## Ba3Ti3O8 (C2/m): the strain along [100] under uniaxial stress for a given volume per atom

The question is which strain along [100] under uniaxial stress brings the volume per atom of Ba3Ti3O8 (C2/m) to 14.21 Å³ within 0.02 Å³. It is answered by runs with PET-OMat-S in UPET 0.3.1. Results can be obtained at -2, -1, 0, +1 and +2 % only.

The search starts at 0 %. The result is 14.38 Å³. So far the value is too high. It is known that stretching a crystal usually gives it more volume. This points to -2 % as the next setting. The result is 14.22 Å³. This is within the tolerance of the target. The search ends with two runs in total.